Finding among crystals of space group P4/mmm a crystal with a target formation energy

The target was a formation energy of −1.988 eV/atom, with a tolerance of 0.100 eV/atom, and the candidates were 13 crystals of space group P4/mmm. Each run used MS2 in GPAW and covered a single candidate. Each candidate's mean nearest-neighbour distance had been calculated earlier. The values were as follows.

| candidate | mean nearest-neighbour distance (Å) |
|---|---|
| YHF2 | 2.151 |
| TaAu | 2.871 |
| Fe2NiPt | 2.532 |
| NbCo2Ir | 2.617 |
| FePt | 2.671 |
| TaCo2Ir | 2.616 |
| GaHF2 | 1.812 |
| TaCu2Ru | 2.599 |
| SbHF2 | 2.114 |
| NbSF2 | 2.111 |
| ScHF2 | 1.982 |
| TaRh | 2.776 |
| TaPt | 2.784 |

For crystals of space group P4/mmm, earlier results indicated that a larger mean nearest-neighbour distance mostly went with a higher formation energy. We used this to choose among the candidates. We began with ScHF2 and obtained −2.721 eV/atom. The value lay below the target, so the search moved to a larger mean nearest-neighbour distance. For SbHF2, with 2.114 Å, the calculation gave −1.166 eV/atom. A straight line through the last two results put the target at a mean nearest-neighbour distance of about 2.044 Å. Of the remaining candidates, NbSF2 came nearest, at 2.111 Å, and gave −2.005 eV/atom. The result was within the tolerance of the target, which identified this crystal as the one sought.